We want the biaxial strain in the (0001) plane at which Ga2In2Se3S (P3m1) has a mean nearest-neighbour distance of 2.560 Å, with a tolerance of 0.002 Å. Each run is a PET-OMat-S+D3(BJ) calculation in UPET. The available settings are 0, +1.5, +3 and +4.5 %. Values between them cannot be run.

Starting at 0 %, the calculation gives 2.544 Å.

At this point the result is too low. It is known that stretching a crystal usually moves its atoms apart. Applying this, the next setting is +1.5 %, and the run gives 2.559 Å. No further runs are needed, because this value is within the tolerance. In total, the search took two runs.